At which biaxial strain in the (001) plane does the band gap of GaInO3 (C2/m) reach 1.37 eV, within 0.02 eV? Calculations with PBEsol in VASP answer this. Sampling is restricted to -0.8, 0, +0.8 and +1.6 %, with nothing in between.

Starting at 0 % yields 1.60 eV.

With the value above target and no direction yet known, a run at -0.8 % follows and yields 1.70 eV.

From the last two results, a straight line suggests roughly +1.84 %. The nearest choice is +1.6 %, which gives 1.38 eV.

The target of 1.37 eV is met within the tolerance, and the search is complete after three runs.